For Ti3Au (Pm-3n), the question is which biaxial strain in the (001) plane gives an in-plane stress of -5.73 GPa, within 0.50 GPa. Calculations with PET-MAD-S 1.6, run in UPET 0.3.1, are used to answer it. The data set covers the settings -2, -1, +1 and +2 % and no others.

At -1 %, the starting point, the result is -2.78 GPa.

Because more stretching needs more tensile stress, a result that is too high tells us which side to search on. The next run uses -2 % and gives -5.68 GPa.

That result is close enough to the target of -5.73 GPa, and no further runs are needed.